At what biaxial strain in the (001) plane does the volume per atom of MnFeNi6 (Fm-3m) come to 11.27 Å³, within 0.01 Å³? I answered this with MEAM calculations in LAMMPS 22 Jul 2025. For this part of the report, the only settings that could be modelled were -2.25, -1.5, -0.75 and 0 %.

I started at −1.5 %, which gives 11.13 Å³. It is known that stretching a crystal usually gives it more volume. As the result up to this point was too low, this pointed towards −0.75 %, which gave 11.20 Å³. A linear estimate based on the last two runs gives about 0.00 %. The nearest available setting is 0 %, and there the result is 11.27 Å³. This is close enough to 11.27 Å³ to meet the tolerance, and so the search ended.

The table below lists all of the runs described above, in the order in which they were carried out.

| strain (%) | volume per atom (Å³) |
|---|---|
| −1.5 | 11.13 |
| −0.75 | 11.20 |
| 0 | 11.27 |